## Searching crystals of three elements for a given formation energy

I look for a formation energy of -0.4020 eV/atom, within 0.1000 eV/atom, among 13 crystals of three elements. The calculations are done with SevenNet-l3i5+D3(BJ) in SevenNet 0.13.0, one crystal at a time.

I start from the volume per atom of the candidates, which is known from earlier calculations:

```
candidate,volume per atom (Å³)
YAlO3 (Imma),10.23
Mg4CdO5 (Immm),10.24
Ga5As3P2 (R3m),21.63
BNO4 (I-4),7.82
Ga3InTe4 (P3m1),30.99
TiSi3O8 (C2),16.52
BiSbSe3 (R3m),27.01
SiGeO4 (P2),13.14
Zr3HfO8 (Immm),13.00
AlIn3O6 (R3),11.73
ZrHfO4 (Pc),11.35
TaAlO4 (P-4m2),9.85
CuScO2 (P6_3/mmc),12.70
```

I rely on a pattern seen earlier for crystals of three elements: those with a larger volume per atom mostly show a higher formation energy.

I start with Mg4CdO5, whose formation energy comes out at -2.4280 eV/atom. Since the value lies below the target, I choose a crystal with a larger volume per atom. This is Ga5As3P2 (21.63 Å³), which gives -0.3470 eV/atom. This is close enough to the target of -0.4020 eV/atom, so I stop here with this crystal after two runs.